Among 15 crystals that contain lanthanum, we are looking for one with a volume per atom of 14.371 Å³, within 0.300 Å³. We compute the volume per atom for one crystal after another, using LDA in GPAW 26.7.0. Here is the mean atomic mass of each candidate, known before the search starts.

```
candidate   structure  mean atomic mass (u)
SrLaGe4        P6/mmm                    86
LaGa3Cu         I-4m2                    82
LaRh3B          Pm-3m                    92
LaScAlBiO6         R3                    52
LaH3            Fm-3m                    35
RbLaF4           R-3m                    50
LaAl2InO6         R32                    40
La2ScAlO6      P4/mmm                    45
La2LuScO6       P-6m2                    59
LaScO3           P3m1                    46
LaRh3Si2       P6/mmm                    84
LaPd2Ge2       I4/mmm                    99
KLaTi2O6       P4/mmm                    37
LaCoO3           R-3c                    49
LaSc2BiO6       P-3m1                    53
```

Among crystals that contain lanthanum, earlier results show that a higher mean atomic mass mostly comes with a larger volume per atom. This guides which candidate we try next.

The first candidate is LaPd2Ge2, which gives 18.491 Å³. Too high. LaGa3Cu, whose mean atomic mass is 82 u, is lower in mean atomic mass and gives 18.119 Å³. The result exceeds the target. The next choice, La2LuScO6, has a lower mean atomic mass of 59 u and gives 14.913 Å³. If we draw a straight line through the last two points, the target sits near a mean atomic mass of 55 u. The nearest remaining candidate is LaSc2BiO6, at 53 u, which gives 14.213 Å³. This is the one, so we stop the search here.